For Si7Ge (P-4m2), the biaxial strain in the (001) plane is sought at which the band gap comes to 1.59 eV (within 0.02 eV). The runs use PBE0 in VASP 6.6.1. The crystal structures were relaxed beforehand with PBE. Only the settings -3, -2, -1 and 0 % are available for runs.

Starting at -1 %, the result is 1.71 eV. The result exceeds the target. A second run, at -2 %, shows the direction and gives 1.59 eV. The result is close enough to 1.59 eV, and the search is complete after two runs.